The question is which of 13 crystals of space group Cm has a Young's modulus of 194 GPa, to within 10 GPa. The Young's modulus is calculated for one candidate at a time with UPET 0.3.1 at the PET-OMAD-S level.

From earlier work, the volume per atom is available for each of the candidates, and is collected in the following table.

```
candidate    volume per atom (Å³)
ZrHfTi2MoN5                 10.41
Ga3In3Sb5As                 30.38
Al2Ga3As2P3                 21.21
Al2In3SbN4                  16.03
InAlN2                      12.82
GaIn4Sb3AsP                 29.98
Mg6Te3Se2S                  28.84
Mg5TeSe3S                   20.78
In3Ag3TeSe5                 22.43
Pd8Ge4Sn3Pb                 17.53
ZnCdHgSe3                   26.24
TaNb3As2N2                  13.81
HfNb5C3N3                   10.98
```

The choice is guided by earlier results for crystals of space group Cm, in which the Young's modulus is mostly lower where the volume per atom is larger. The calculation for Al2In3SbN4, the first candidate, yields 127 GPa. This is too low, so a crystal with a smaller volume per atom is taken next: InAlN2, whose volume per atom is 12.82 Å³. It gives 194 GPa. This is the crystal that was looked for, and no further candidates need be examined.